A search was made for the pressure at which the mean nearest-neighbour distance of ZrGeO4 (I-4m2) equals 1.905 Å to within 0.001 Å, using PBEsol as implemented in VASP 6.6.1. Calculations are available only at 0, 2, 4, 6 and 8 GPa, so the search is confined to these settings.

The first calculation, at 6 GPa, gives 1.911 Å.
It is known that pressure usually brings the atoms closer together. As the result so far was too high, the search continued with 8 GPa, yielding 1.905 Å.
That result falls within the tolerance, which brought the search to an end.